For InAs (zinc blende), the shear modulus should be 33.27 GPa, within 0.40 GPa. Which share of As replaced by N gives this? PET-OMAD-S calculations in UPET 0.3.1 are used to find out. Runs are possible only at 0, 25, 50, 75 and 100 %.

The calculation at 0 % comes first. It gives 26.31 GPa. The first run sat at an end of the range. Its value was too low. So only the settings on one side are left. We try 50 % next and get 33.06 GPa. The result is close enough to 33.27 GPa. The search ends after two runs.